Task: tune the share of P replaced by As until AlP (zinc blende) has a volume per atom of 22.304 Å³, within 0.100 Å³. All runs are PET-OMAD-S in UPET. The available settings are limited to 0, 25, 50, 75 and 100 %, and the answer must be sought among these.

Run 1 at 25 % gives 21.035 Å³. That is too low, and one run doesn't show which way to go, so we tried 50 % next. It gives 21.627 Å³. A straight line through the last two runs hits the target at about 79 %. The nearest available setting is 75 %, which gives 22.250 Å³. Close enough to 22.304 Å³, so we're done.